At which share of Se replaced by Te does the density of ZnBe3Se3S (R3m) reach 4.9 g/cm³, within 0.1 g/cm³? This section answers the question with r2SCAN+rVV10 calculations in the unnamed code. Calculations are available at 0, 33.3, 66.7 and 100 % and at no other settings.

The search begins with a run at 0 %, which gives 4.3 g/cm³. The first run used a setting at one end of the range, and its value came out too low. Only settings on one side remain, so the next run uses 66.7 %. It gives 4.7 g/cm³. The last step went the right way but not far enough. The next run goes further, to 100 %, and gives 4.9 g/cm³. This meets the tolerance, and the search finishes.